# Crystals of space group I4/mmm: identification of a crystal with a specified elastic constant C33

A crystal with an elastic constant C33 of 220.52 GPa (tolerance 10.00 GPa) is sought among 15 crystals of space group I4/mmm. Each candidate is calculated in turn, using SevenNet-l3i5 in SevenNet 0.13.0.

The mean nearest-neighbour distance of each candidate, taken from earlier calculations, is listed below.

```
candidate    mean nearest-neighbour distance (Å)
Pb3SeS2                                     2.99
Cr2Ga                                       2.47
HfTi2C3                                     2.19
BaTiSb2                                     3.08
AgRe4                                       2.71
AlCu2                                       2.55
Mg3In2O5F2                                  2.08
YSc2InN4                                    2.31
Cs2CdCl4                                    2.91
NbGe2                                       2.80
Au                                          2.87
CoCu2                                       2.47
TiH2                                        1.92
LiTlAg2                                     2.99
Na4MnTe2Cl2                                 2.77
```

The selection was guided by earlier results for crystals of space group I4/mmm, according to which those with a larger mean nearest-neighbour distance mostly have a lower elastic constant C33.

The search begins with AgRe4, which gives 363.76 GPa. Too high. Next is BaTiSb2, whose mean nearest-neighbour distance is larger (3.08 Å). Result: 57.70 GPa. By the linear estimate, the mean nearest-neighbour distance should be about 2.88 Å. Nearest among the remaining crystals: Au, 2.87 Å, giving 217.94 GPa. The crystal sought is therefore this one. No further candidates were examined.